Finding a target Young's modulus among crystals that contain tungsten

To find which of 9 crystals that contain tungsten reaches a Young's modulus of 182.62 GPa within 3.00 GPa, the Young's modulus is calculated for one candidate after another with PET-OMat-S+D3(BJ) in UPET.

The table lists the volume per atom of every candidate, taken from earlier calculations.

| candidate | volume per atom (Å³) |
|---|---|
| W2TeSe3 (P2_1/m) | 21.3 |
| WMoTe4 (Cm) | 24.4 |
| WMoTe2Se2 (Pm) | 22.5 |
| WMo4S10 (Cm) | 17.5 |
| WSeS (P-3m1) | 18.8 |
| GaCuW2O8 (P2) | 11.0 |
| WS2 (P6_3/mmc) | 17.6 |
| WMoO4 (Cm) | 11.6 |
| W2TeSe3 (Pmm2) | 21.2 |

For crystals that contain tungsten, previous results link a larger volume per atom to a lower Young's modulus in most cases, which informs the next choice. Run 1 is W2TeSe3 (P2_1/m). Its Young's modulus is 82.01 GPa. The value is below the target, so GaCuW2O8 comes next. Its volume per atom, 11.0 Å³, is smaller, and its result is 183.14 GPa. The target value 182.62 GPa is met by this crystal, and the search stops.